This search looks for the pressure that brings the Fermi velocity of NbMoN2 (P3m1) to 3.01 ×10⁵ m/s within 0.01 ×10⁵ m/s. All runs use PBE in Quantum ESPRESSO 7.5. The available settings were limited to 0, 2, 4 and 8 GPa.

The first run, at 0 GPa, gives 3.12 ×10⁵ m/s. A value above the target came from the very first run, which used an extreme setting. Only the settings on the opposite side are left, and 2 GPa is tried next, giving 3.09 ×10⁵ m/s.

A straight line through the last two runs reaches the target at about 7.3 GPa. The nearest available setting is 8 GPa, which gives 3.01 ×10⁵ m/s. This is within the tolerance, and the search ends after three runs.